A search among crystals of two elements for a given mean nearest-neighbour distance

We search 11 crystals of two elements for a mean nearest-neighbour distance of 2.3089 Å. The tolerance is 0.0400 Å. Candidates are calculated one after the other with vdW-DF3-opt2 in Quantum ESPRESSO.

The known mean atomic masses of the candidates are as follows.

| candidate | structure | mean atomic mass (u) |
|---|---|---|
| InSb | wurtzite | 118 |
| IrO2 | rutile | 75 |
| Ti3Mo2 | R-3m | 67 |
| GaN | zinc blende | 42 |
| Bi4Se3 | R-3m | 153 |
| Ag3Hg | Cu3Au type | 131 |
| BAs | zinc blende | 43 |
| ZnS | wurtzite | 49 |
| CuPd | CsCl type | 85 |
| ZrO2 | Pca2_1 | 41 |
| W2N3 | P6_3/mmc | 82 |

The choice follows a trend from earlier results for crystals of two elements: where the mean atomic mass is higher, the mean nearest-neighbour distance is mostly larger.

We start with CuPd. It gives 2.5834 Å. This is too high, so a crystal with a lower mean atomic mass is next: Ti3Mo2, with 67 u. It gives 2.6374 Å. The value for Ti3Mo2 moved away from the target. Thus mean atomic mass is not the only factor. We go on. Since the value is too high, we try ZrO2. Its mean atomic mass of 41 u is lower. The result is 2.0716 Å. The last two results suggest, by a linear estimate, a mean atomic mass of about 52 u. ZnS is closest among those left, at 49 u. It yields 2.3331 Å. The tolerance is met. The search is complete after four runs.